**Selection of crystals of space group P3m1 that contain nitrogen by band gap**

Which of 13 crystals of space group P3m1 that contain nitrogen has a band gap of 1.48 eV, within a tolerance of 0.06 eV? To answer this, the band gap is computed for each candidate in turn with PBE in CP2K. Structural relaxation preceded these calculations and was performed with PBEsol. The mean atomic mass of each candidate is already known and is listed in the following table.

```
candidate,mean atomic mass (u)
GaB3As2N2,35
Al3InN4,31
In2AsN,80
TiW3CN3,82
ScGa2InN4,44
Al4Ga2Sb5N,73
AlGaB2N4,22
Y2AlGaN4,41
Zr3HfNb2N6,60
Ga3InSb2N6,54
Y3Sc2InN6,46
Al2InN3,35
YGa3In2N6,51
```

In crystals of space group P3m1 that contain nitrogen, a higher mean atomic mass has usually been associated with a smaller band gap. This observation, limited to crystals of space group P3m1 that contain nitrogen, guides the order in which candidates are examined.

The search begins with GaB3As2N2, for which the calculation gives 0.00 eV.

This result is too low, so a crystal with a lower mean atomic mass is taken next: AlGaB2N4, whose mean atomic mass is 22 u. It gives 2.97 eV.

A linear estimate based on the last two calculations gives a mean atomic mass of approximately 29 u. The search continues with Al3InN4, whose mean atomic mass of 31 u is the nearest available, and obtains 1.52 eV.

This crystal is therefore the one sought, and the search concludes.